Locating the thickness of a film with (010) faces at which LiInSe2 (Pna2_1) attains a given band gap

Using the unnamed code with r2SCAN+rVV10, we determine the thickness of a film with (010) faces at which the band gap of LiInSe2 (Pna2_1) comes to 2.29 eV, allowing a tolerance of 0.02 eV. Runs are limited to 4.3, 8.6, 12.8 and 17.1 Å, and no intermediate settings are available.

The first run, at 8.6 Å, gives 2.34 eV. Because this is above the target and one run cannot show the trend, a second run at 4.3 Å is needed. It yields 2.69 eV. The last step went the wrong way, so the next run is at 12.8 Å, on the other side. It gives 2.29 eV. This agrees with the target of 2.29 eV within the tolerance, and the search ends after three runs.